## A search among crystals of two elements for a chosen band gap

This search aimed to find, among 10 crystals of two elements, one whose band gap came within 0.10 eV of 3.22 eV. Each candidate was calculated in turn with PBEsol+D3(BJ) using the unnamed code. The table below gives the mean atomic mass of every candidate, which was known beforehand.

| candidate | structure | mean atomic mass (u) |
|---|---|---|
| AlN | rock salt | 20.49 |
| Be3N2 | Ia-3 | 11.01 |
| PbSe | rock salt | 143.09 |
| Al4C3 | R-3m | 20.57 |
| Mo5Si3 | I4/mcm | 70.50 |
| SnO | C2 | 67.35 |
| GaSb3 | Fm-3m | 108.75 |
| SnSe | rock salt | 98.84 |
| MoPt2 | Immm | 162.04 |
| Rb2S | antifluorite | 67.67 |

For crystals of two elements, a higher mean atomic mass had mostly coincided with a smaller band gap in earlier results, so candidates were selected with this in mind.

The search began with GaSb3, which gave 0.00 eV. To bring the value up, the search moved to a lower mean atomic mass: Be3N2, with 11.01 u, gave 3.24 eV. It was thus the crystal the search had aimed at, and no further candidates were examined.